Among 10 crystals that contain iron, a crystal with a density of 7.6 g/cm³ within 0.2 g/cm³ is sought. The density is obtained for one candidate after another from HSE06 calculations in the unnamed code.

The table below lists the known mean atomic mass for each candidate.

| candidate | structure | mean atomic mass (u) |
|---|---|---|
| Fe3Pt | Cu3Au type | 91 |
| MnFe7 | Fm-3m | 56 |
| Fe7Ni | Fm-3m | 56 |
| InFe | P6/mmm | 85 |
| Fe3As | Cu3Au type | 61 |
| SrYFe2O5 | P4/mmm | 41 |
| Nb2Fe3Mo | R-3m | 75 |
| FePb | P6/mmm | 132 |
| Ba2GaFe3O8 | P3 | 46 |
| Fe2CoGe | F-43m | 61 |

For crystals that contain iron, earlier results indicate that the density is mostly higher where the mean atomic mass is higher. This trend is used to select the next candidate.

1. The initial candidate is MnFe7, which gives 7.0 g/cm³.
2. Since the result falls short of the target, the next candidate should have a higher mean atomic mass. This is Fe3As (61 u), which gives 7.7 g/cm³.

The search is therefore complete, with this crystal as the result after two runs.